A target volume per atom among crystals that contain cobalt

Among 14 crystals that contain cobalt, we look for one with a volume per atom of 18.37 Å³ ± 0.40 Å³. Candidates are calculated one by one with PBE in VASP. The table lists the known mean atomic mass of each candidate.

| candidate | structure | mean atomic mass (u) |
|---|---|---|
| Ga2Co21B6 | Fm-3m | 49.7 |
| Zr2CoAg | Amm2 | 87.3 |
| Fe2Co3Ni | P3m1 | 57.9 |
| HfTiVCo9 | R3m | 67.3 |
| DyCo10Mo2 | Immm | 72.6 |
| TmCo3As3 | Pnma | 81.5 |
| Er2CoGe2 | C2/m | 107.7 |
| Co10B4TeC | I422 | 48.3 |
| YCo4P12 | Im-3 | 41.0 |
| Nd3CoB5P2 | Cmcm | 55.2 |
| TiNb3Co4 | P4/mmm | 70.3 |
| AlCoMo6 | Pm-3 | 82.7 |
| Nd2CoO4 | I4/mmm | 58.8 |
| ErIn4Co | Pmma | 114.2 |

For crystals that contain cobalt, a higher mean atomic mass has mostly gone with a larger volume per atom in earlier results, and the choice follows this. Starting with HfTiVCo9, the calculation gives 11.90 Å³. The result is below the target. A higher mean atomic mass is needed, so Er2CoGe2 (107.7 u) comes next and gives 19.34 Å³. Since the value is too high, the next candidate has a lower mean atomic mass: Zr2CoAg, with 87.3 u. Result: 18.60 Å³. That is the crystal we were looking for, found after three runs.